Finding the biaxial strain in the (0001) plane at which Ti2TaNbN4 (R3m) reaches a target in-plane stress

Calculations with PBEsol in VASP 6.6.1 were used to determine the biaxial strain in the (0001) plane at which Ti2TaNbN4 (R3m) attains an in-plane stress of -3.59 GPa, within 0.70 GPa. Only the settings -1.6, -0.8, +0.8 and +1.6 % are accessible in the present set of runs.

Starting from +1.6 %, we obtain 6.82 GPa. At this stage the result was too high. It is known that more stretching needs more tensile stress, so +0.8 % was chosen next, giving 3.45 GPa.

From a straight line through the two most recent points, the target lies at roughly -0.87 %. At -0.8 %, the closest setting available, we obtain -3.69 GPa. No further settings were tried, as this value falls within the tolerance. The search thus required three runs.